At which pressure does the lattice parameter a of CoCuAg (Imm2) reach 2.7257 Å, within 0.0020 Å? Calculations with EAM in LAMMPS 22 Jul 2025 answer the question. Calculations are available only at 0, 1.5, 3 and 6 GPa.

At 0 GPa, the first calculation gives 2.7336 Å. The value found up to this point is too high. Pressure usually shortens the lattice parameters, so the search moves to 1.5 GPa, where the result is 2.7250 Å. The result is within the tolerance, and with that the search is complete after two runs.